Using r2SCAN in the unnamed plane-wave code, we vary the pressure for K2TeCl6 (Fm-3m) until its band gap comes to 2.51 eV, within 0.02 eV. We can run the calculations at 0, 1, 2 and 4 GPa, and at no other settings.

Our first run is at 0 GPa. It yields 2.70 eV.

Since the first run already used a setting at the edge of the range and gave too high a value, only one direction is left. The run with 2 GPa gives 2.51 eV. The result lies within the tolerance, and the search is done after two runs.